The task is to find the share of Ti replaced by Sn that brings the lattice parameter c of ZrTiO4 (Pmma) to 13.6119 Å, within 0.0100 Å. Each run uses MACE-MPA-0 in MACE. Runs are possible at 0, 25, 50, 75 and 100 % only.

At 100 %, the first calculation gives 13.8242 Å.

The first result, from a setting at the end of the range, lies above the target. The remaining settings all lie on one side, and the search picks 50 % from them. This run returns 13.6609 Å.

A straight line through the last two runs reaches the target at about 35 %. The nearest available setting is 25 %, and it gives 13.6183 Å.

The value falls within the tolerance of the target, which ends the search.